A hunt through crystals that contain platinum for a given mean nearest-neighbour distance

There are 16 crystals that contain platinum to choose from. We want one with a mean nearest-neighbour distance of 2.71 Å, give or take 0.03 Å. Each candidate is calculated in turn with SevenNet-l3i5 in SevenNet 0.13.0. For each candidate, the table shows its known mean atomic mass.

| candidate | mean atomic mass (u) |
|---|---|
| CuPt2 (CdI2 type) | 151.24 |
| Co2NiPt (P4/mmm) | 92.91 |
| Pd3PtSi2Ge2 (Pm) | 89.47 |
| Cs4PtRhF12 (P-3m1) | 58.76 |
| InPt5P (P4/mmm) | 160.17 |
| Sr2PtSeO6 (C2/m) | 54.53 |
| InCuAgPt (Pmmm) | 120.33 |
| NiPt7Si4Ge4 (Pm) | 114.19 |
| NiPt2 (CdI2 type) | 149.62 |
| SrPt2As2 (P4/nmm) | 125.52 |
| Al7Co4NiPt2 (Pm) | 62.39 |
| PdPt2RuSi4 (Pm) | 88.75 |
| Cu3Pt (Pmmm) | 96.43 |
| Nb2CuPt (P4/mmm) | 111.11 |
| BaPt4O8 (R-3m) | 80.43 |
| Pt3Pb (Cu3Au type) | 198.11 |

The choice follows a trend seen in earlier results for crystals that contain platinum. In these crystals, the mean nearest-neighbour distance mostly rises with the mean atomic mass. A higher mean atomic mass usually means a larger mean nearest-neighbour distance.

First up is Pd3PtSi2Ge2, with a mean nearest-neighbour distance of 2.51 Å. That falls short. Next is SrPt2As2, whose mean atomic mass is higher at 125.52 u. The calculation yields 2.72 Å. So the search has found its crystal. It took two runs.